### Data for point defects in crystals that contain oxygen: locating a given change in volume per atom

A change in volume per atom of 32.71 %, to within 0.80 %, is sought among 12 point defects in crystals that contain oxygen. Each candidate in turn is calculated with PBE in the unnamed code.

The table below gives the distance to the site's neighbours of each candidate, taken from earlier calculations.

```
candidate  crystal structure                      defect  mean distance to neighbours (Å)
Mg2ZnCdO4               Amm2  Bi-doped, cell of 32 atoms                            2.248
HfGeO4                I4_1/a  Bi-doped, cell of 24 atoms                            2.121
InCuO2                  R-3m  Pb-doped, cell of 28 atoms                            2.411
MgZn2O3               Cmc2_1  Al-doped, cell of 24 atoms                            1.820
TaWO4                   Cmmm                    12.5% Br                            2.680
MgGeSnO5                Amm2   F-doped, cell of 48 atoms                            2.201
AlGaIn2O6                 R3  Hg-doped, cell of 40 atoms                            2.263
YTaO4                   P2_1   H-doped, cell of 24 atoms                            2.124
MgCdSn2O6                 R3  In-doped, cell of 40 atoms                            2.199
ScBiO3                   R3c  Mn-doped, cell of 30 atoms                            2.082
HfSnO4              I4_1/amd  Sb-doped, cell of 24 atoms                            2.310
Mg2ZnO3                 Immm                    16.7% As                            2.767
```

Earlier results for point defects in crystals that contain oxygen show that those with a larger distance to the site's neighbours mostly have a larger change in volume per atom. This trend, which holds for point defects in crystals that contain oxygen, guides the choice of candidates. Beginning with Bi-doped Mg2ZnCdO4, the result is 1.65 %. Too low, so the search moves to a larger distance to the site's neighbours. Mg2ZnO3 with 16.7% As, at 2.767 Å, yields 32.43 %. The crystal sought has therefore been found, after two runs.